Which of the crystals that contain iodine has the wanted density of states near the Fermi level

The task is to find which of 14 crystals that contain iodine has a density of states near the Fermi level of 0.17 states/eV per atom, to within 0.02 states/eV per atom. We work through the candidates one by one. The calculations use PBE in GPAW 26.7.0.

For each candidate, the mean nearest-neighbour distance is already known from earlier calculations. The table shows these values.

```
candidate          structure  mean nearest-neighbour distance (Å)
CsTlI3      cubic perovskite                                 3.40
Li4AsI                I4/mmm                                 2.84
Sc2PI3                P4/mmm                                 2.83
CoPtAsI                 P3m1                                 2.54
NiPtAsI                 P3m1                                 2.58
MnNiPI                  P3m1                                 2.47
In4Se2SI                  Cm                                 2.78
MgCuPI                P4/mmm                                 2.75
Pb2IN                   R-3m                                 2.84
Cu2IN                  P-4m2                                 2.15
Ba2SbI                P4/mmm                                 3.50
PdPtAsI                 P3m1                                 2.70
Ag4AsI                I4/mmm                                 2.92
Mg2CdPI2Cl            P4/mmm                                 2.84
```

For crystals that contain iodine, earlier results show that the mean nearest-neighbour distance and the density of states near the Fermi level mostly move in opposite ways. So a larger mean nearest-neighbour distance points to a lower density of states near the Fermi level. I chose candidates with this in mind. Our first candidate is MgCuPI, with a calculated density of states near the Fermi level of 0.62 states/eV per atom. The value is too high, so the next crystal needs a larger mean nearest-neighbour distance. We try Ba2SbI (3.50 Å) and get 0.16 states/eV per atom. The value is close enough to 0.17 states/eV per atom. This crystal is the answer.